**Selecting one of the crystals of space group P6mm by lattice parameter a**

The aim is to find which of 13 crystals of space group P6mm has a lattice parameter a of 5.654 Å, to within 0.030 Å. The lattice parameter a is calculated for one candidate at a time with PET-OMat-S in UPET. The search is guided by the mean atomic mass, which is already known for all candidates:

| candidate | mean atomic mass (u) |
|---|---|
| NbCo6Si3Ge3 | 58 |
| HfCo6SiGe5 | 71 |
| TiCo6Si3Ge3 | 54 |
| YV3Mn3Ge6 | 65 |
| ZrCo6Si5Ge | 51 |
| KW3O9 | 57 |
| Ni2HgSn | 109 |
| ZrCo6SiGe5 | 64 |
| YTa3Mn3Ge6 | 95 |
| YNb3Mn3Ge6 | 74 |
| TiCo6SiGe5 | 61 |
| Sr2Zn5Ag5 | 87 |
| YHf3Mn3Ge6 | 94 |

For crystals of space group P6mm, previous results indicate that the lattice parameter a is mostly larger where the mean atomic mass is higher, and the search makes use of this. Starting with ZrCo6SiGe5 gives a lattice parameter a of 5.026 Å. The value falls short of the target, so the next candidate should have a higher mean atomic mass. YNb3Mn3Ge6, at 74 u, gives 5.463 Å. Since the result is below the target, YHf3Mn3Ge6 is chosen next for its higher mean atomic mass of 94 u. Its result is 5.642 Å. This is the crystal that was sought, and the search ends here.